The search looked for a surface energy of 0.929 J/m², within 0.040 J/m², among 11 films with (11-20) faces. Each candidate was calculated in turn in MACE 0.3.16 at the MACE-MPA-0 level. Earlier calculations had given the mean nearest-neighbour distance for each candidate, listed in the table below.

| candidate | crystal structure | film | mean nearest-neighbour distance (Å) |
|---|---|---|---|
| NiBi(11-20) | NiAs type | 6.2 Å | 2.6338 |
| Mg4InSb(11-20) | R-3m | 7.1 Å | 2.8967 |
| Al3Sb2As(11-20) | P3m1 | 8.6 Å | 2.5582 |
| Ga2In3As2P3(11-20) | R3m | 4.1 Å | 2.4595 |
| Ga2GeTe(11-20) | R3m | 4.2 Å | 2.5019 |
| Y2SO2(11-20) | P-3m1 | 7.6 Å | 2.3012 |
| GaAl3As4(11-20) | R3m | 6.0 Å | 2.4441 |
| NaCoO2(11-20) | R-3m | 5.9 Å | 1.9860 |
| FeCo(11-20) | R-3m | 5.1 Å | 2.4384 |
| Al2O3(11-20) | R3m | 7.6 Å | 1.8024 |
| CrAgS2(11-20) | R3m | 5.3 Å | 2.3164 |

Among films with (11-20) faces, a larger mean nearest-neighbour distance had mostly gone with a lower surface energy in earlier results. The choice was guided by this. The search began with Al2O3(11-20), which gave 1.416 J/m². Since the value exceeded the target, the next candidate was NaCoO2(11-20), with a larger mean nearest-neighbour distance of 1.9860 Å. Its result was 0.918 J/m². This was the crystal sought, and the search ended after two runs.